We look for a crystal with a lattice parameter a of 4.85 Å, give or take 0.05 Å, among 14 crystals of space group P312. The lattice parameter a is computed for one candidate after another, with PBEsol in VASP 6.6.1.

Below is the mean atomic mass for all candidates, known before the search starts.

| candidate | mean atomic mass (u) |
|---|---|
| Sn3O | 93 |
| CaHfMoO6 | 46 |
| AlGaIn2O4 | 49 |
| CaCrMoO6 | 32 |
| GaBiSeO6 | 50 |
| SrLiAlF6 | 26 |
| SrPtTeO6 | 56 |
| CaZrMoO6 | 36 |
| MgSnPbBr6 | 92 |
| CaTiMoO6 | 31 |
| CdMoSiO6 | 37 |
| HfGeO4 | 53 |
| Al10WMo | 46 |
| LiMgAlF6 | 19 |

Among crystals of space group P312, a higher mean atomic mass has mostly gone with a larger lattice parameter a in earlier results. We use that to guide the choice.

To start, we calculate HfGeO4 and get 5.99 Å.

The result is too high, so the next mean atomic mass should be lower. SrLiAlF6 has 26 u. It gives 5.07 Å.

A straight line through the last two results puts the target at a mean atomic mass of about 20 u. Of the candidates left, LiMgAlF6 comes nearest (19 u), and it gives 4.83 Å.

That fits the target of 4.85 Å, so this crystal is the answer.